The task: find the strain along [110] under uniaxial stress at which CoSi (P2_13) has a mean nearest-neighbour distance of 2.290 Å, within 0.002 Å. We calculate with PBEsol in Quantum ESPRESSO. Runs are available at -4.5, -3, -1.5 and 0 % and at no other setting, so the answer must be one of these.

We begin at -3 %, which gives 2.274 Å.

So far the result is too low. We know that stretching a crystal usually moves its atoms apart. This points us to 0 %, and the run there gives 2.297 Å.

The last two runs, joined by a straight line, put the target at about -0.9 %. We take -1.5 % as the nearest setting and find 2.289 Å.

That value lies close enough to the target, 2.290 Å, and we stop after three runs.

The following table gathers each of these runs in the sequence we performed them.

| strain (%) | mean nearest-neighbour distance (Å) |
|---|---|
| -3 | 2.274 |
| 0 | 2.297 |
| -1.5 | 2.289 |